**On the biaxial strain in the (0001) plane required for a specified band gap in Sc3Ga2InN6 (P3m1)**

The question considered here is which biaxial strain in the (0001) plane brings the band gap of Sc3Ga2InN6 (P3m1) to 0.83 eV, to within 0.02 eV. It is answered by calculations in VASP with PBEsol. Runs were possible at -3.6, -2.4, -1.2 and 0 % only, and the discussion below is confined to these settings.

The first calculation, at 0 %, gives 1.01 eV.
The value obtained at the extreme setting used first is too high. This leaves only the settings on one side to be examined, beginning with -2.4 %, for which the calculation gives 0.82 eV.
This lies within the tolerance, and the search therefore ends after two runs.
Interpolation between the calculated points indicates that exactly 0.83 eV would correspond to a setting of about -2.27 %.